Calculations with LDA in VASP 6.6.1 are used to determine the pressure at which ZrHfAl4C5 (R3m) reaches a density of 5.74 g/cm³, allowing a deviation of 0.01 g/cm³. Calculations are available only at 0, 1.5, 3, 4.5 and 6 GPa, so the answer can be given only in terms of these settings.

The first run, at 4.5 GPa, gives 5.82 g/cm³. The value obtained so far is too high, and since pressure raises the density, the next run was placed at 1.5 GPa, which gave 5.74 g/cm³. Since this agrees with the target of 5.74 g/cm³ within the tolerance, no further runs are needed.